## Adjustment of the volume per atom of GaN (wurtzite) by share of N replaced by P

At which share of N replaced by P does the volume per atom of GaN (wurtzite) come to 17.3 Å³, to within 0.5 Å³? Calculations with MACE-MPA-0 in MACE are used to answer this. Calculations are available only at the following settings: 0, 16.7, 66.7, 83.3 and 100 %.

Starting at 100 %, the value obtained is 21.0 Å³. At the extreme setting used first, the value was too high. This leaves only the settings on one side to be tried. The run at 66.7 % gives 17.3 Å³. The deviation from the target is within the tolerance, and the search stops here.